Adjusting the lattice parameter c of Co9CuAg2 (Pm) by varying the share of Co replaced by Ir

For Co9CuAg2 (Pm), the share of Co replaced by Ir is to be found at which the lattice parameter c comes to 9.99 Å ± 0.03 Å. Each setting is calculated with PBEsol in the unnamed code. Calculations are available only at the following settings: 0, 11.1, 66.7, 77.8 and 100 %.

Starting at 0 %, the result is 9.43 Å.

The starting setting was the most extreme one available, and the value it produced was too low. It follows that the answer must lie among the settings on one side only. The next step therefore takes 66.7 %, with the result 9.84 Å.

Assuming a straight-line dependence through the last two runs, the target would be met at about 91 %. At 100 %, the nearest available setting, the result is 10.08 Å.

A linear estimate from the last two points puts the target near 88 %, so the run is made at 77.8 %, the closest setting available, and gives 9.99 Å.

That is within the tolerance, and no further run is needed.